## Dependence of the mean nearest-neighbour distance of W2TeO9 (P4/mmm) on biaxial strain in the (001) plane

Calculations with PBEsol, performed in Quantum ESPRESSO 7.5, were used to establish at which biaxial strain in the (001) plane the mean nearest-neighbour distance of W2TeO9 (P4/mmm) came to 1.869 Å within a tolerance of 0.002 Å. Runs were possible only at the following settings: -2, -1, 0, +1 and +2 %.

A first calculation was carried out at 0 % and gave 1.894 Å. The current value was too high, and because stretching a crystal usually moves its atoms apart, the search turned to the side this implied. At -1 % the result was 1.882 Å. A straight line through the last two results reached the target at about -2.1 %. The nearest available setting was -2 %, which gave 1.869 Å. As this was within the tolerance, the search stopped at that point.